The question for this part of the work was which of 12 crystals that contain aluminium reaches a formation energy of -0.55 eV/atom, within 0.03 eV/atom. We answered it with PBEsol calculations in VASP 6.6.1, one candidate after another.

For each of the candidates, the mean nearest-neighbour distance is available from previous calculations, as shown below.

```
candidate,mean nearest-neighbour distance (Å)
Al2Ga3InP6 (P3m1),2.37
ScTaVAlO8 (I-4),1.87
Al2NiAg (R3m),2.56
AlGa2InAs2N2 (P3m1),2.15
Ba3Al2Si2 (Immm),2.93
Al3Ga5Te2Se2S4 (P1),2.36
MgAlMo4 (C2/m),2.66
Al2CuAg2 (R3m),2.64
Al2Ga4SbP5 (Cm),2.37
YAlInN3 (Imm2),2.17
Al2CoCu (Heusler),2.50
AlRu5 (P-6m2),2.61
```

For crystals that contain aluminium, previous results indicate that the formation energy tends to be higher where the mean nearest-neighbour distance is larger, and the choice of the next candidate followed this trend. For AlRu5, the first candidate, the formation energy turned out to be -0.11 eV/atom. Since the value lay above the target, the next candidate was Al2Ga4SbP5, which has a smaller mean nearest-neighbour distance of 2.37 Å, and its calculation returned -0.36 eV/atom. The last two results, joined by a straight line, suggest a mean nearest-neighbour distance of about 2.19 Å. The nearest remaining candidate is YAlInN3 (2.17 Å), for which we found -0.87 eV/atom. Following a straight line through the previous two results, we looked for a mean nearest-neighbour distance near 2.30 Å. The best match left was Al3Ga5Te2Se2S4, with 2.36 Å, and it gave -0.51 eV/atom. After four runs, the search closes without finding the crystal it was looking for. The rule behind the search, applied to the results so far, calls for a mean nearest-neighbour distance between 2.17 Å and 2.36 Å, but no candidate that remains untried lies within those bounds. Of the crystals computed, Al3Ga5Te2Se2S4 came closest, with -0.51 eV/atom.